Among 13 crystals that contain phosphorus, I searched for a transverse speed of sound of 2.124 km/s within 0.060 km/s, running PBEsol in the unnamed plane-wave code for one candidate at a time. Known mean nearest-neighbour distances from earlier calculations, per candidate:

| candidate | structure | mean nearest-neighbour distance (Å) |
|---|---|---|
| Al3Ga5As4P4 | Cm | 2.38 |
| Ga5AsP4 | Cm | 2.36 |
| HfRhP | half-Heusler | 2.55 |
| Na4Mg4Sb3P | Cm | 2.79 |
| BaCd2P2 | P-3m1 | 2.75 |
| SrCdSn2P4 | I-4 | 2.57 |
| Ga7Sb2As2P3 | R3m | 2.43 |
| Ga6P5N | P31m | 2.18 |
| NbAlPC | P3m1 | 2.11 |
| In4AsP3 | Cm | 2.55 |
| In5SbAsP3 | R3m | 2.59 |
| Ga2CuPS2 | I-4m2 | 2.30 |
| Al3P2N | Cmc2_1 | 2.07 |

For crystals that contain phosphorus, previous results show a trend: larger mean nearest-neighbour distance, mostly lower transverse speed of sound. The choice of candidates follows it.

Ga5AsP4 first: 3.399 km/s.

That is above target. Next is BaCd2P2, with a larger mean nearest-neighbour distance of 2.75 Å. Result: 2.475 km/s.

Too high. Moving to a larger mean nearest-neighbour distance, I ran Na4Mg4Sb3P (mean nearest-neighbour distance 2.79 Å) and got 2.148 km/s.

That is close enough to 2.124 km/s to be within the tolerance, so this crystal is the one sought.